## Determination of the biaxial strain in the (100) plane that yields a prescribed density in TaWAs2 (Pmm2)

At which biaxial strain in the (100) plane does the density of TaWAs2 (Pmm2) come to 13.20 g/cm³, within 0.02 g/cm³? This is determined below with r2SCAN in VASP 6.6.1. The settings considered here are restricted to -3.6, -2.4, -1.2 and 0 %.

An initial run is made at 0 % and results in 12.73 g/cm³. It is known that stretching a crystal usually lowers its density. With the current value too low, the calculation was therefore repeated at −1.2 %, which yielded 12.91 g/cm³. A linear estimate from the last two runs places the target near −3.1 %. The closest setting available is −3.6 %, and it yields 13.21 g/cm³. The result is therefore sufficiently close to the target of 13.20 g/cm³, and no further runs were needed.

The calculations are summarised below in the order of their execution.

| strain (%) | density (g/cm³) |
|---|---|
| 0 | 12.73 |
| −1.2 | 12.91 |
| −3.6 | 13.21 |